The aim here is to find the pressure at which the mean nearest-neighbour distance of Mg2ScPO2 (I4/mmm) equals 2.18 Å to within 0.01 Å. The calculations use SevenNet-0 as implemented in SevenNet. Calculations are available only at 0, 4, 8 and 16 GPa.

A first calculation at 8 GPa yields 2.14 Å.

So far the value is too low. It is known that pressure usually brings the atoms closer together. The next run accordingly used 4 GPa and obtained 2.16 Å.

A linear estimate from the last two runs places the target near 0.0 GPa. The closest setting that can be used is 0 GPa, and it yields 2.19 Å.

The result is close enough to 2.18 Å to lie within the tolerance, so the search stops here.